The question here concerns Mg3ZnTe4 (P-43m): for what biaxial strain in the (111) plane is its electronic permittivity equal to 6.336, within 0.006? I address it with PBEsol, as implemented in VASP. Calculations are available only at the following settings: 0, +1.5, +3 and +4.5 %.

A first calculation at 0 % yields 6.319. I began at one end of the range of settings, and the result there was too low. All remaining candidates lie on the opposite side, so the second run uses +1.5 %. It gives 6.337. That is close enough to 6.336, and the search is complete. Interpolation between the calculated points places exactly 6.336 at approximately +1.42 %.